This search runs through 13 crystals of space group R-3m that contain fluorine to find a volume per atom of 12.67 Å³, allowing 0.60 Å³. Calculations with PET-MAD-S 1.6+D3(BJ) in UPET are done for one crystal at a time. The candidates and their known mean atomic masses are listed here.

```
candidate   mean atomic mass (u)
CaPbF4                      53.9
NaHF2                       15.5
SrCaI2F2                    69.9
NaAsF4                      29.0
BaHgCl2F2                   74.5
NaPF4                       21.7
BaSr3F8                     46.0
BaZnCl2F2                   51.9
BaCdCl2F2                   59.8
RbLaF4                      50.1
SrPbI2F2                    97.8
LiAgSb2F12                  36.6
BaCaF4                      42.2
```

For crystals of space group R-3m that contain fluorine, earlier results indicate that the volume per atom is mostly larger where the mean atomic mass is higher. This serves as a guide.

The search starts with NaPF4, which gives 11.76 Å³. The value lies below the target. Next comes NaAsF4, which has a higher mean atomic mass, namely 29.0 u, and gives 12.45 Å³. The target was 12.67 Å³. This crystal meets it within the tolerance, so the search stops here.